### Tuning Al2Ga3InN6 (Cm) to a chosen volume per atom by varying the share of Ga replaced by Sc

The question here is at which share of Ga replaced by Sc the volume per atom of Al2Ga3InN6 (Cm) reaches 12.2 Å³, within 0.1 Å³. We answer it with PET-OMat-S+D3(BJ) calculations in UPET. Runs can be done at 0, 33.3, 66.7 and 100 %, but not at any setting in between or beyond.

The first run, at 100 %, gives 13.0 Å³.

The first run used the setting at one end of the range, and its value came out too high. That leaves only settings on one side, so the next run uses 33.3 %. It gives 12.2 Å³.

That meets the target of 12.2 Å³. The search is complete after two runs.